Out of 12 crystals that contain gallium, the search looks for one with a formation energy of -0.24 eV/atom ± 0.03 eV/atom. Each candidate is calculated in turn with PBE+D3 in SIESTA.

The mean nearest-neighbour distance of each candidate is known from earlier calculations and is listed below.

| candidate | mean nearest-neighbour distance (Å) |
|---|---|
| AlGa4As5 (I-4) | 2.4793 |
| Ga3In5Se5S3 (Pm) | 2.5343 |
| Ga3InSb4 (Pmm2) | 2.7041 |
| Ga3In2As5 (C2) | 2.5283 |
| Ga5SbAs4 (Cm) | 2.5050 |
| AlGa4N5 (I-4) | 1.9295 |
| AlGa4As4N (I-4m2) | 2.3595 |
| AlGa4P5 (I-4) | 2.3775 |
| Cs3RbGa4S8 (C2) | 2.6471 |
| AlGaInSb3 (Cm) | 2.7134 |
| AlGaAg2Te4 (I-4) | 2.6817 |
| AlGa4Sb5 (I-4) | 2.6842 |

Among crystals that contain gallium, a larger mean nearest-neighbour distance has mostly gone with a higher formation energy in earlier results, and the search uses this as a guide.

For AlGa4N5, the first crystal calculated, the formation energy is -0.88 eV/atom.

Since the result is below target, AlGa4As4N is chosen for its larger mean nearest-neighbour distance of 2.3595 Å. It gives -0.29 eV/atom.

A linear estimate from the last two results places the target near a mean nearest-neighbour distance of 2.3959 Å. The closest remaining candidate is AlGa4P5, at 2.3775 Å, which yields -0.48 eV/atom.

For AlGa4P5, the value departed from the target against expectation, which indicates that the mean nearest-neighbour distance is not the only relevant factor. Since the result is below target, Ga3In5Se5S3 is chosen for its larger mean nearest-neighbour distance of 2.5343 Å. It gives -0.60 eV/atom.

Against the guiding tendency, the value for Ga3In5Se5S3 is further from the target. The search continues, taking this into account, since the mean nearest-neighbour distance is not decisive on its own. Since the result is below target, AlGaInSb3 is chosen for its larger mean nearest-neighbour distance of 2.7134 Å. It gives -0.14 eV/atom.

A straight line through the last two results puts the target at a mean nearest-neighbour distance of about 2.6745 Å. Of the remaining candidates, AlGaAg2Te4 comes nearest (2.6817 Å) and gives -0.26 eV/atom.

The result is close enough to -0.24 eV/atom, so this is the crystal that was looked for. The search took six runs.